**Which biaxial strain in the (100) plane gives KNaHf4Bi2O12 (Pmm2) the wanted mean nearest-neighbour distance**

The target is a mean nearest-neighbour distance of 2.1077 Å for KNaHf4Bi2O12 (Pmm2), within 0.0007 Å, and the setting to find is the biaxial strain in the (100) plane. The runs used PBEsol in VASP 6.6.1. The available settings for runs are -1, -0.5, 0, +0.5 and +1 %, and no others.

Run one, at -1 %: 2.0938 Å. The value so far is too low. Since stretching a crystal usually moves its atoms apart, the next run was 0 %, which gave 2.1027 Å. The linear estimate from the last two runs is about +0.56 %. The closest setting available is +0.5 %, giving 2.1052 Å. A linear estimate through the last two runs gives about +1.00 %. +1 % is the nearest setting there, with 2.1074 Å. That is within the tolerance of the target, so the search ends here.